Using PBE+D3(BJ) in CP2K 2026.2, the mean nearest-neighbour distance is calculated for one candidate after another, in order to find which of 11 crystals that contain silver reaches 2.96 Å within 0.04 Å.

The candidates are listed below together with their known mean atomic mass.

```
candidate,structure,mean atomic mass (u)
CdAg2GeO4,P-3m1,58.1
In3Ag2Au,Amm2,126.2
InAgS2,R-3m,71.7
Cs2InAgBr6,Fm-3m,96.8
AgCl,wurtzite,71.7
CuAgAs2S2,Pmn2_1,64.2
AlAgPbAs2,Pmmm,98.4
AgAuPb8,C222,196.2
AgO2,Cmcm,46.6
Li2AgHF2,P-3m1,26.8
Al3CuAg,P3m1,50.5
```

Among crystals that contain silver, a higher mean atomic mass has in earlier results mostly gone with a larger mean nearest-neighbour distance, and the search is guided accordingly. Starting with AgCl, the calculated mean nearest-neighbour distance is 2.58 Å. As the value falls short of the target, the next candidate should have a higher mean atomic mass. This is In3Ag2Au, at 126.2 u, which gives 2.91 Å. The value is too low. Taking AgAuPb8 next, whose mean atomic mass is 196.2 u and thus higher, gives 2.97 Å. The result matches the target of 2.96 Å within the tolerance, so this crystal is the one looked for, found after three runs.